**Searching crystals of space group R-3m that contain nitrogen for a target density**

We screen 10 crystals of space group R-3m that contain nitrogen for a density of 6.480 g/cm³, with a tolerance of 0.200 g/cm³. Each calculation uses PBE in Quantum ESPRESSO 7.5 and treats a single candidate.

The mean atomic mass is already known for every candidate, as listed below.

```
candidate   mean atomic mass (u)
Sc5Al2N7                      27
Zr2Ti4NbN7                    40
TaNb3N4                       64
Ti7CN6                        31
ZrTi6N7                       34
Ti2CN                         30
CaCN2                         20
TiGeN2                        37
Hf3Ti2N5                      70
Sc5Ga2N7                      33
```

Among crystals of space group R-3m that contain nitrogen, those with a higher mean atomic mass mostly have a higher density, according to earlier results. The search uses this trend.

We compute Hf3Ti2N5 first and obtain 10.672 g/cm³. This exceeds the target. The next candidate has a lower mean atomic mass. We choose TiGeN2, with 37 u, which yields 5.555 g/cm³. By a linear estimate, the target corresponds to a mean atomic mass of about 43 u. Zr2Ti4NbN7, at 40 u, is the nearest remaining choice. It yields 6.392 g/cm³. The target, 6.480 g/cm³, is thus met by this crystal. In total the search took three runs.